Using PBEsol in Quantum ESPRESSO, we look for the biaxial strain in the (001) plane at which the bulk modulus of Si (diamond) comes to 102 GPa, with a tolerance of 1 GPa. The calculations are possible at -2.4, -1.6, -0.8 and 0 % and at no other setting.

The first run, at 0 %, gives 94 GPa. I start at one end of the range, and the result falls short. This leaves settings on one side only. With -0.8 %, the value becomes 98 GPa.

A straight line through the last two runs reaches the target at about -1.60 %. The nearest available setting is -1.6 %, which gives 102 GPa. This meets the target of 102 GPa within the tolerance, and the search finishes after three runs.